Share of Sb replaced by P required for a specified Young's modulus in In4Sb3As (P-43m)

At which share of Sb replaced by P does the Young's modulus of In4Sb3As (P-43m) come to 56.2 GPa, within 1.0 GPa? Calculations with PET-OMat-S in UPET answer this. The set of permitted settings is 0, 33.3, 66.7 and 100 %. Runs outside this set are not possible.

Starting at 0 %, the calculation gives 47.7 GPa. The first run used an end setting of the range and the result was too low. Only settings on one side remain. The next run uses 66.7 %, which gives 66.5 GPa.

The last two runs, joined by a straight line, give an estimate of about 30 %. The next run is at 33.3 %, the nearest setting available, and gives 56.2 GPa. This satisfies the tolerance, so no further runs are needed. Total: three runs.

Runs described above, in the order in which they were made:

```
share replaced (%)	Young's modulus (GPa)
0	47.7
66.7	66.5
33.3	56.2
```